Dependence of the mean nearest-neighbour distance of SrAl4 (I4/mmm) on strain along [001] under uniaxial stress

At which strain along [001] under uniaxial stress does SrAl4 (I4/mmm) attain a mean nearest-neighbour distance of 2.819 Å, to within 0.002 Å? This was determined from PET-MAD-S 1.6 calculations performed with UPET. Calculations are available only at the following settings: -3, -1.5, 0, +1.5 and +3 %.

The search started at 0 % with a result of 2.796 Å. Because stretching a crystal usually moves its atoms apart, a value that is too low indicates on which side the target lies. The next run was therefore made at +1.5 % and yielded 2.807 Å.

The straight line through the last two points meets the target at roughly +3.1 %. We therefore ran +3 %, the nearest available setting, and obtained 2.820 Å. This lies within the tolerance of the target value, and the search therefore stops here.